### Solution: choosing among crystals of four elements by longitudinal speed of sound

Problem: which of 16 crystals of four elements has a longitudinal speed of sound of 4.691 km/s, to within 0.100 km/s? We calculate the longitudinal speed of sound with SevenNet-0 in SevenNet, one candidate at a time.

The following table gives the known mean atomic mass of each candidate.

| candidate | mean atomic mass (u) |
|---|---|
| Al4BSb3As2 (Cm) | 63 |
| Si2GeSnO8 (P2/m) | 31 |
| Ba2ZrTaO6 (Fm-3m) | 64 |
| KNaSb2O6 (R3) | 40 |
| LiScBi2O7 (C2) | 53 |
| MnIn4FeO8 (F-43m) | 50 |
| Ni2Pd2SiGe3 (Pm) | 72 |
| ZrTiGe2O6 (R3m) | 38 |
| SrTi2PbO6 (I4mm) | 49 |
| Na2GaCoO4 (P-3m1) | 30 |
| Ga5InAs5P (P1) | 72 |
| Ti2TaSiC2 (P-6m2) | 55 |
| MgZnGa4O8 (F-43m) | 35 |
| RbLi2BiI6 (Fm-3m) | 107 |
| Ga3InSb2P2 (R3m) | 79 |
| Ca2LaRuO6 (C2/m) | 42 |

Among crystals of four elements, a higher mean atomic mass has so far mostly gone with a lower longitudinal speed of sound. This guides the choice of the next candidate.

The first candidate is MgZnGa4O8, and its longitudinal speed of sound comes out as 6.719 km/s. The value exceeds the target, so Ba2ZrTaO6, with a higher mean atomic mass of 64 u, comes next and gives 5.864 km/s. A linear estimate from the last two points suggests a mean atomic mass near 104 u. The closest remaining candidate is RbLi2BiI6, at 107 u, which gives 2.943 km/s. The linear estimate through the last two points is a mean atomic mass of about 81 u. We calculate Ga3InSb2P2, whose mean atomic mass of 79 u is closest, and get 3.835 km/s. The result is below target, so Ni2Pd2SiGe3, with a lower mean atomic mass of 72 u, is next. It gives 4.717 km/s. The search ends here, since this is the crystal we wanted.